### Picking a crystal with a given density from crystals that contain vanadium

The question here is which of 16 crystals that contain vanadium has a density of 3.6 g/cm³, within 0.3 g/cm³. We calculate the density for one candidate at a time with SevenNet-0 in SevenNet 0.13.0. For each candidate the mean atomic mass is already available:

| candidate | structure | mean atomic mass (u) |
|---|---|---|
| VMnZnAl9 | P-6m2 | 34.5 |
| TiVWN3 | P3m1 | 54.1 |
| V2GeC | R3m | 46.6 |
| Ta2VCo6Ni3 | R3m | 78.5 |
| V3Cr3Si2 | R32 | 45.6 |
| ZrVSe4 | Pc | 76.3 |
| V4AgBiO12 | P-1 | 39.6 |
| NbVAsP | Imm2 | 62.4 |
| TiVO4 | C2/c | 27.1 |
| VW2N3 | P-6m2 | 76.8 |
| VAl2Mo5 | P-4m2 | 73.1 |
| Ta2VN3 | P-6 | 75.8 |
| HfVMoC2 | R3m | 69.9 |
| VCr5Si2 | P-4m2 | 45.9 |
| TaVBi2O8 | P2/c | 64.8 |
| VP2O7 | P2_1 | 22.5 |

Earlier results for crystals that contain vanadium show that those with a higher mean atomic mass mostly have a higher density. We use that to pick the next candidate. The first candidate, NbVAsP, gives 6.4 g/cm³. That is too high. The next candidate, V3Cr3Si2, has a lower mean atomic mass (45.6 u) and gives 6.2 g/cm³. The result is above the target, so we move to a lower mean atomic mass and try VMnZnAl9, at 34.5 u. It gives 3.7 g/cm³. This crystal meets the target of 3.6 g/cm³ within the tolerance, and the search ends.